For In4SbAs2P (Amm2), the aim is a volume per atom of 30.51 Å³, within 0.02 Å³. The strain along [010] under uniaxial stress is varied, and each setting is calculated with MACE-MPA-0 in MACE. The accessible settings are limited to -1.6, -0.8, 0, +0.8 and +1.6 %.

The first setting tried is -1.6 %. It gives 30.21 Å³. The value so far is too low. It is known that stretching a crystal usually gives it more volume. The next run therefore uses -0.8 %, which gives 30.31 Å³.

A straight line through the last two runs reaches the target at about +0.80 %. The nearest available setting is +0.8 %, which gives 30.48 Å³. The value moved toward the target but did not reach it. A run further along, at +1.6 %, gives 30.56 Å³. No available setting meets the target of 30.51 Å³. The results for +0.8 % and +1.6 % lie on either side of it. +0.8 % comes closest, at 30.48 Å³. Linear interpolation places the target near +1.10 %.